The surface energy of films that contain cadmium: selecting a candidate with a desired value

Which of 9 films that contain cadmium has a surface energy of 1.532 J/m², to within 0.005 J/m²? To answer this, the surface energy is calculated with PET-OMAD-S+D3(BJ) in UPET for one candidate at a time. The candidates, together with their mean nearest-neighbour distances from earlier calculations, are listed below.

| candidate | crystal structure | film | mean nearest-neighbour distance (Å) |
|---|---|---|---|
| MgCdTe2(110) | I-42d | 11.4 Å | 2.7372 |
| ZnCdHgS3(010) | Imm2 | 7.9 Å | 2.3703 |
| ZnCdSe2(010) | Cm | 10.3 Å | 2.4480 |
| CdSnO3(11-20) | R-3 | 11.0 Å | 2.0660 |
| CdPbTeSe(11-20) | P3m1 | 4.6 Å | 2.6900 |
| Cd5SeS4(11-20) | R3m | 4.2 Å | 2.4548 |
| Zn4CdS5(11-20) | R3m | 3.8 Å | 2.2600 |
| ZnCdSeS(11-20) | R3m | 8.1 Å | 2.3503 |
| MgZnCd2S4(010) | Cm | 8.0 Å | 2.3551 |

In earlier results for films that contain cadmium, the mean nearest-neighbour distance and the surface energy mostly move in opposite directions, those with a larger mean nearest-neighbour distance having a lower surface energy. This serves as a guide to the choice.

1. Zn4CdS5(11-20) is calculated first and gives 0.617 J/m².
2. To raise the result, the search moves to a smaller mean nearest-neighbour distance, selecting CdSnO3(11-20) (2.0660 Å). The value obtained is 1.530 J/m².

Accordingly, this is the crystal that was looked for, and no further candidates need be examined.